In this part I wanted to find out which of 15 films that contain gallium has a band gap of 1.5 eV, within 0.1 eV. I calculated the band gap for one candidate at a time with PBEsol in GPAW 26.7.0.

From earlier calculations, I already knew the mean nearest-neighbour distance of each candidate. These values are listed here:

| candidate | crystal structure | film | mean nearest-neighbour distance (Å) |
|---|---|---|---|
| Ga6SbAs5(10-10) | P31m | 6.1 Å | 2.46 |
| Li2GaAu(110) | F-43m | 8.7 Å | 2.61 |
| Hf2GaSi(100) | Pmn2_1 | 3.7 Å | 2.64 |
| LiGaS2(10-10) | P-3m1 | 9.2 Å | 2.45 |
| SrGa2CdPd(110) | P4/nmm | 6.6 Å | 2.69 |
| Cs2Ga2Br3Cl3(110) | Fmm2 | 11.3 Å | 2.64 |
| Ga4Se5S(010) | – | 12 Å, S at the surface | 2.35 |
| GaCuTeSe(010) | Cc | 4.1 Å | 2.40 |
| Ca2GaSn(010) | Amm2 | 6.8 Å | 2.91 |
| Ga2InAs3(100) | Imm2 | 8.2 Å | 2.48 |
| GaSb(110) | zinc blende | 4.3 Å | 2.61 |
| Ga4As3P(010) | Cm | 8.0 Å | 2.40 |
| AlGa4As5(11-20) | R3m | 6.0 Å | 2.46 |
| Al2GaAs3(100) | I-4m2 | 4.0 Å | 2.40 |
| Ti2Ga3Si3(100) | – | 8 Å, Si at the surface | 2.61 |

I chose the next candidate based on earlier results for films that contain gallium, where a larger mean nearest-neighbour distance usually comes with a smaller band gap. I began the search with Al2GaAs3(100) and obtained 1.7 eV. Since the result was above the target, I moved to a larger mean nearest-neighbour distance and tried LiGaS2(10-10) (2.45 Å), which gave 1.5 eV. So this is the crystal I was searching for, and I stopped at this point.